Finding the biaxial strain in the (110) plane that gives CoRuSiGe (P4mm) a chosen Fermi velocity

Using PBEsol in Quantum ESPRESSO 7.5, we will search for the biaxial strain in the (110) plane at which the Fermi velocity of CoRuSiGe (P4mm) comes to 2.376 ×10⁵ m/s, allowing a deviation of 0.005 ×10⁵ m/s. You cannot pick any value you like here. Runs are possible at -3, -2, -1 and 0 %, and at no other settings.

As a first run, we take 0 %. This gives 2.482 ×10⁵ m/s. The first run already used a setting at the end of the range, and its value came out too high. That leaves only the settings on one side of it, so the next run uses −2 %. It gives 2.426 ×10⁵ m/s.

A straight line through the last two runs reaches the target at about −3.8 %. The nearest available setting is −3 %, which gives 2.374 ×10⁵ m/s. Here the result matches the target of 2.376 ×10⁵ m/s within the tolerance, and the search ends.